Target: an elastic constant C33 of 311 GPa, with a tolerance of 7 GPa, from a pool of 12 crystals of space group P4/mmm. We calculate candidates one by one with PET-OMat-S in UPET.

We already have the mean nearest-neighbour distance for all candidates from earlier calculations. Here they are.

```
candidate,mean nearest-neighbour distance (Å)
Ga2PtRu,2.6366
CrWO6,1.8959
Nb3AlRu2,2.7678
MnFe2Pt9,2.7521
Al9Ni2Pt,2.6998
Cs2GePbCl6,2.9405
Ba2VBiO6,2.1965
Mn2PdPt,2.7021
GaAlN2,2.0874
TaVFe2,2.5009
ZrCoSi2,2.7152
Ti2CuIr,2.6700
```

For crystals of space group P4/mmm, earlier results point to a pattern: when the mean nearest-neighbour distance is larger, the elastic constant C33 is mostly lower. We choose candidates with that in mind.

For MnFe2Pt9, the first candidate, the elastic constant C33 is 268 GPa. Too low. We move to a smaller mean nearest-neighbour distance and take Ga2PtRu, with 2.6366 Å, which gives 301 GPa. Below the target, so a smaller mean nearest-neighbour distance is next: TaVFe2 with 2.5009 Å. Result: 307 GPa. The search stops with this crystal, since it is the one we were looking for.